For NaHO (Cmcm), we want the biaxial strain in the (001) plane at which its minimum direct gap equals 2.71 eV within 0.02 eV. Runs with PBEsol in GPAW settle this. The settings available for the runs were 0, +1.5, +3 and +4.5 %, and no others.

The search begins at +4.5 %, with a result of 2.65 eV. Because the starting setting was already at the edge of the range, a result that is too low leaves the search with only one direction to move in. Trying +3 % next gives 2.76 eV. The results for +3 % and +4.5 %, two neighbouring settings, bracket the target of 2.71 eV, but each lies outside the tolerance. The nearest is the one for +3 %, which gives 2.76 eV. A straight line between the two results crosses the target at about +3.7 %.